**Target volume per atom of Mg5ZnO6 (C2/m) and the biaxial strain in the (001) plane that yields it**

The aim is to find the biaxial strain in the (001) plane that brings the volume per atom of Mg5ZnO6 (C2/m) to 9.171 Å³, within 0.030 Å³. We answer this with PET-OMAD-S in UPET 0.3.1. The available settings are limited to -2.4, -1.2, 0, +1.2 and +2.4 %.

At -1.2 %, the first calculation yields 9.296 Å³. The current value is too high. Since stretching a crystal usually gives it more volume, the next run uses -2.4 % and gives 9.155 Å³. The search therefore ends after two runs, since the result falls within the tolerance.